**AlGa2As3 (Imm2): determination of the biaxial strain in the (001) plane that yields a specified in-plane stress**

At which biaxial strain in the (001) plane does AlGa2As3 (Imm2) attain an in-plane stress of -0.9 GPa, within 0.2 GPa? The question was addressed by a series of GFN1-xTB calculations in tblite. Only the settings -2, -1, +1 and +2 % can be used for the runs.

An initial calculation at +1 % resulted in 0.8 GPa. It is known that more stretching needs more tensile stress. Because the current value is too high, -2 % was chosen next, and it yielded -1.8 GPa.

A straight line through the last two runs reaches the target at about -1.0 %. The nearest available setting, -1 %, gave -0.9 GPa. The target of -0.9 GPa is thereby met within the tolerance, and the search was stopped.